Question: at which share of Ag replaced by Au does the volume per atom of Ag (fcc) reach 16.164 Å³, within 0.030 Å³? Calculations with LDA in VASP 6.6.1 answer it. The only available settings are 0, 25, 50, 75 and 100 %.

A first run at 50 % yields 16.305 Å³. Too high. One run gives no direction, so the second is at 25 %, giving 16.162 Å³. This is within tolerance of the target, so the search ends. An interpolation between runs gives about 25.3 % for exactly 16.164 Å³.